My aim was to find a crystal among 11 films with (11-20) faces with an ionisation energy of 5.31 eV, allowing a deviation of 0.07 eV. Each candidate was calculated separately with r2SCAN in VASP 6.6.1. The table below lists the band gap of each candidate, taken from earlier calculations.

```
candidate,crystal structure,film,band gap (eV)
Zn2HgTe3(11-20),P3m1,6.6 Å,1.679
CaZnO2(11-20),R-3m,4.8 Å,1.381
MgSiN2(11-20),R-3m,7.1 Å,1.761
GaInP2(11-20),R3m,4.0 Å,2.178
ScAlO3(11-20),R3c,7.6 Å,4.273
KLuS2(11-20),R-3m,4.0 Å,3.458
AlBN2(11-20),R3m,8.5 Å,3.006
ScInCu2O4(11-20),P-3m1,6.5 Å,0.852
Zn2TeSe(11-20),R3m,8.3 Å,2.214
Al2GaN3(11-20),P-3m1,7.3 Å,0.531
MgBeHgS3(11-20),P3m1,7.7 Å,2.316
```

My choice was guided by a trend in earlier results for films with (11-20) faces: those with a larger band gap mostly also have a higher ionisation energy.

I began the search with GaInP2(11-20) and obtained 5.75 eV. To bring the result down, I went to Zn2HgTe3(11-20), which has a smaller band gap (1.679 eV). Its result was 5.36 eV. This crystal matches the target of 5.31 eV within the tolerance, which ended my search.